Finding the pressure that gives ZnO (zinc blende) a chosen phonon-limited electron mobility at 300 K

For ZnO (zinc blende), the phonon-limited electron mobility at 300 K should reach 310.72 cm²/(V s), within 5.00 cm²/(V s). The task is to find the pressure at which this happens. Each run is a PBEsol calculation in Quantum ESPRESSO. The mobility also draws on other calculations: HSE06 bands from VASP, and GGA electron–phonon couplings from Quantum ESPRESSO. The set of possible settings is 0, 3, 6, 9 and 12 GPa, and no others can be run.

The first run, at 9 GPa, gives 232.09 cm²/(V s). So far the value is too low. A single run cannot show the direction. The next run is at 3 GPa. It gives 284.71 cm²/(V s). Following a straight line through the last two points, the target lies near 0.0 GPa. The next run is therefore at 0 GPa. It gives 311.02 cm²/(V s). The result matches 310.72 cm²/(V s) within the tolerance. So the search stops after three runs.